At what strain along [010] under uniaxial stress does CdP2 (Pna2_1) reach a volume per atom of 22.729 Å³, within 0.006 Å³? I addressed this with a series of PBEsol calculations in the unnamed plane-wave code. Calculations can be carried out only at the following settings: -1.5, -1, -0.5 and 0 %.

The first run, at 0 %, gave 22.811 Å³.
The value obtained so far was too high. Since stretching a crystal usually gives it more volume, I chose -1 % as the next setting, which gave 22.733 Å³.
The result agrees with the target within the tolerance, and the search was complete after two runs.